**Finding a target formation energy among crystals that contain titanium**

The question here is which of 17 crystals that contain titanium reaches a formation energy of −0.501 eV/atom, within 0.070 eV/atom. Candidates are calculated one after the other with PET-OMat-S, using UPET 0.3.1.

Earlier calculations give the mean nearest-neighbour distance for every candidate, as shown in the following table.

```json
[
  {"candidate": "ZrTi3N4 (C2/m)", "mean nearest-neighbour distance (Å)": 2.1176},
  {"candidate": "TiAlC2 (P4/mmm)", "mean nearest-neighbour distance (Å)": 2.1468},
  {"candidate": "Li2TiAl (Heusler)", "mean nearest-neighbour distance (Å)": 2.6836},
  {"candidate": "TiAl2Ag (R3m)", "mean nearest-neighbour distance (Å)": 2.8091},
  {"candidate": "TiNb2N3 (P4/mmm)", "mean nearest-neighbour distance (Å)": 2.1681},
  {"candidate": "TiAlMo (P3m1)", "mean nearest-neighbour distance (Å)": 2.7997},
  {"candidate": "HfTi2VSi4 (Pmmm)", "mean nearest-neighbour distance (Å)": 2.5838},
  {"candidate": "Zr2TiSnS8 (C2/m)", "mean nearest-neighbour distance (Å)": 2.5120},
  {"candidate": "TiNbSi3Ge (C2)", "mean nearest-neighbour distance (Å)": 2.5708},
  {"candidate": "Zr3TiC4 (Pm-3m)", "mean nearest-neighbour distance (Å)": 2.3161},
  {"candidate": "Ti2Cu3 (I4/mmm)", "mean nearest-neighbour distance (Å)": 2.6067},
  {"candidate": "Ti4AlPbC2 (P-6m2)", "mean nearest-neighbour distance (Å)": 2.3418},
  {"candidate": "Ti5CN4 (I4/m)", "mean nearest-neighbour distance (Å)": 2.1131},
  {"candidate": "Ti2Al9W (P4/mmm)", "mean nearest-neighbour distance (Å)": 2.7804},
  {"candidate": "Ti2NiIrSi4 (Pm)", "mean nearest-neighbour distance (Å)": 2.4187},
  {"candidate": "Ti3Mo5 (Im-3m)", "mean nearest-neighbour distance (Å)": 2.7347},
  {"candidate": "TiCo6SiGe5 (P6mm)", "mean nearest-neighbour distance (Å)": 2.4359}
]
```

For crystals that contain titanium, the mean nearest-neighbour distance and the formation energy have mostly risen together in earlier results. Those with a larger mean nearest-neighbour distance tend to have a higher formation energy, and this guides the choice.

For the first candidate, Zr2TiSnS8, the calculation gives −1.138 eV/atom. That is below the target. The next candidate therefore has a larger mean nearest-neighbour distance: Ti2Al9W, at 2.7804 Å, which gives −0.228 eV/atom. By a linear estimate from the last two results, the target corresponds to a mean nearest-neighbour distance near 2.6999 Å. The closest remaining candidate is Li2TiAl (2.6836 Å), which yields 0.068 eV/atom. With Li2TiAl, the result went the wrong way. This shows that the mean nearest-neighbour distance is not the only factor, and the search continues from here. To bring the result down, the search picks a crystal with a smaller mean nearest-neighbour distance: TiNbSi3Ge (2.5708 Å). It gives −0.492 eV/atom. This crystal meets the target of −0.501 eV/atom, which ends the search.